The task is to find, among 14 crystals that contain germanium, a crystal with a minimum direct gap of 3.829 eV, within 0.200 eV. Candidates are calculated one after another with r2SCAN in the unnamed plane-wave code. The volume per atom of each candidate is known from earlier calculations and is listed in the following table.

\begin{tabular}{lr}
\hline
candidate & volume per atom (Å³) \\
\hline
Mg2SiGeO6 (R3) & 9.221 \\
Si3Ge3N8 (P-6) & 11.313 \\
GeSn5N8 (I-4) & 14.252 \\
Ge3PbO8 (Cmmm) & 10.406 \\
Li4Cd2GeSnS8 (Pm) & 22.073 \\
SiGeN2O (Cc) & 12.815 \\
Ti3GeO8 (Pmmm) & 10.151 \\
CsGeBr3 (cubic perovskite) & 34.340 \\
Si4GeSn (P3m1) & 22.799 \\
Si3GeSeN4O (P1) & 13.035 \\
Si3Ge (P2/m) & 20.734 \\
Ca3GeS (Imma) & 28.427 \\
Mg8SiGe2Sn (I4/mmm) & 22.479 \\
Cs2Ge2O3 (R-3m) & 23.752 \\
\hline
\end{tabular}

The choice is guided by earlier results for crystals that contain germanium, which show that those with a larger volume per atom mostly have a smaller minimum direct gap. Starting with Mg8SiGe2Sn, the minimum direct gap is found to be 0.356 eV. The value is below the target, which points to a smaller volume per atom. Accordingly, Mg2SiGeO6 (volume per atom 9.221 Å³) is calculated and gives 5.780 eV. From the last two results, a linear estimate places the target near a volume per atom of 13.990 Å³. GeSn5N8, with 14.252 Å³, is the nearest candidate left and gives 0.674 eV. A linear estimate from the last two results suggests a volume per atom of about 11.143 Å³. The closest remaining candidate is Si3Ge3N8, at 11.313 Å³, which yields 3.797 eV. Since this is within the tolerance, this crystal is the one that was looked for.